Task: find the pressure at which LiF (rock salt) has a lattice parameter a of 3.935 Å, within 0.010 Å. The runs use r2SCAN+D3(BJ) in GPAW 26.7.0. The choice of setting is limited to 0, 5, 10, 15 and 20 GPa.

The calculation at 0 GPa comes first. It gives 4.004 Å. The result is too high. Recall that pressure usually shortens the lattice parameters. We therefore try 5 GPa and get 3.929 Å.

That is close enough. The search took two runs. Between the runs, the value would be exactly 3.935 Å at about 4.60 GPa.